**Tuning the electron affinity of Ge (diamond) by thickness of a hydrogen-capped film with (001) faces**

This search concerns Ge (diamond): which thickness of a hydrogen-capped film with (001) faces gives an electron affinity of 4.0 eV, within 0.1 eV? Each run is a PBEsol calculation in Quantum ESPRESSO 7.5. Only the settings 4.3, 10, 15.6 and 21.3 Å are available, so the search is limited to these values.

The first run, at 15.6 Å, gives 3.8 eV. Too low so far. To learn which way to move, we add a run at 21.3 Å, which gives 4.0 eV. This meets the target of 4.0 eV within the tolerance. The search is complete.